### Screening crystals of space group I-42m that contain silicon by formation energy

Which of 12 crystals of space group I-42m that contain silicon has a formation energy of −0.494 eV/atom, within 0.050 eV/atom? The formation energy is calculated with PBE in VASP 6.6.1, one candidate at a time.

Earlier calculations give the volume per atom of each candidate:

\begin{tabular}{lr}
\hline
candidate & volume per atom (Å³) \\
\hline
CoCu2SiO4 & 11.39 \\
La4MnFeRu2Si4 & 21.02 \\
Y3Cr6Si2 & 17.51 \\
NiMo9Si6 & 14.12 \\
CoCu2SiTe4 & 26.27 \\
InAgSi2O6 & 9.48 \\
DyZn2Fe4Si4 & 14.85 \\
HoFe4Si6 & 13.88 \\
Sr3Mn6Si2 & 19.49 \\
SmIn2Co4Si4 & 15.65 \\
V8RuSi2Sn4 & 15.99 \\
TbTl2Ni4Si4 & 16.44 \\
\hline
\end{tabular}

Earlier results for crystals of space group I-42m that contain silicon suggest that a larger volume per atom usually comes with a higher formation energy. The search uses this. The search starts with DyZn2Fe4Si4, which gives −0.312 eV/atom. The last result is too high. A smaller volume per atom points to NiMo9Si6 (14.12 Å³), which gives −0.384 eV/atom. Above the target. HoFe4Si6 has a smaller volume per atom, 13.88 Å³, and gives −0.494 eV/atom. This is the crystal that was looked for, so the search ends.